The target is a mean nearest-neighbour distance of 2.5445 Å for IrMo3 (Pm-3n), within 0.0004 Å. To find the biaxial strain in the (110) plane that gives it, runs with PBEsol in VASP 6.6.1 were made. Runs are restricted to -1.5, -0.75, 0, +0.75 and +1.5 %, and no intermediate settings can be computed.

At -0.75 %, the first run gives 2.5348 Å. It is known that stretching a crystal usually moves its atoms apart. As the current value is too low, the next setting is +0.75 %, and it gives 2.5453 Å. Since the results at -0.75 % and +0.75 % bracket the target, 0 % is tried next and gives 2.5442 Å. Since the result falls within the tolerance of the target, the search ends. For exactly 2.5445 Å, interpolation between the runs suggests a setting of about +0.205 %.